## Tuning the elastic constant C12 of LiCoO2 (R-3m) by pressure

The aim here is to find the pressure at which the elastic constant C12 of LiCoO2 (R-3m) reaches 159.05 GPa, within 2.00 GPa. The calculations use PBEsol in Quantum ESPRESSO. Calculations were possible only at 0, 5, 10 and 15 GPa.

Our first run is at 5 GPa, and it comes out at 128.16 GPa. Since the value is too low and one run leaves the direction open, we add a run at 15 GPa, giving 160.40 GPa. That is close enough to the target of 159.05 GPa, and the search stops after two runs.